This search looks for the pressure at which the band gap of MgCd3Sn2O6 (P4mm) equals 0.51 eV, with a tolerance of 0.02 eV. The calculations are done with r2SCAN in the unnamed code. Relaxation of the structures was done separately, with rVV10, before the present calculations. Calculations are available only at 0, 1.5, 3 and 6 GPa.

Starting at 0 GPa, the calculation returns 0.17 eV. A value too low at the extreme setting leaves settings on one side only. Of these, 3 GPa comes next. Its result is 0.42 eV. Since the last change fell short of the target, the search goes further, to 6 GPa. It yields 0.51 eV. The target was 0.51 eV. This result is within the tolerance, so no further run is needed.